### Determination of the pressure required for a target volume per atom in Na2Te (antifluorite)

The pressure at which the volume per atom of Na2Te (antifluorite) reaches 28.29 Å³, within 0.30 Å³, was determined from PBE calculations performed with VASP. No runs are possible at settings other than 0, 2, 4 and 6 GPa.

The first calculation, performed at 0 GPa, yielded 32.66 Å³. The value obtained so far was too high. Since pressure lowers the volume per atom, the search moved to 2 GPa, which gave 30.01 Å³. Linear estimation from the last two runs gives approximately 3.3 GPa. The calculation was therefore performed at 4 GPa, the nearest setting available, and gave 28.15 Å³. Agreement within the tolerance was thereby reached after three runs, and the search was ended.